vdW-DF2 calculations in VASP are run on 10 crystals of two elements, one at a time, until one shows a density of 3.4 g/cm³ within 0.2 g/cm³.

The candidates and their known mean atomic masses:

| candidate | structure | mean atomic mass (u) |
|---|---|---|
| CaNi2 | cubic Laves | 52.49 |
| AlRu | CsCl type | 64.03 |
| HfO2 | rutile | 70.16 |
| BN | zinc blende | 12.41 |
| SnS2 | CdI2 type | 60.94 |
| YSb | rock salt | 105.33 |
| TiO2 | P4_2/mnm | 26.62 |
| Cu2O | Pn-3m | 47.70 |
| MgO2 | Pa-3 | 18.77 |
| NaI | rock salt | 74.95 |

Earlier results for crystals of two elements show that those with a higher mean atomic mass mostly have a higher density. This guides the choice.

1. The search starts with HfO2, which yields 8.8 g/cm³.
2. To bring the value down, the next choice has a lower mean atomic mass: BN, with 12.41 u, giving 3.4 g/cm³.

With this result, the crystal fits the target of 3.4 g/cm³, and no further candidates are needed. The search took two runs.